For ZnGeO3 (R-3), the shortest interatomic distance depends on isotropic strain. Which value gives 1.887 Å, within 0.001 Å? PBEsol calculations in the unnamed plane-wave code decide. Each run must use one of the listed settings. These are -0.58, 0, +0.35 and +0.68 %.

First try: 0 %. This gives 1.881 Å. We know that stretching the lattice lengthens the bonds. The current value is too low. This points to +0.35 % as the next setting. The result is 1.887 Å. That is close enough to 1.887 Å. The search stops after two runs.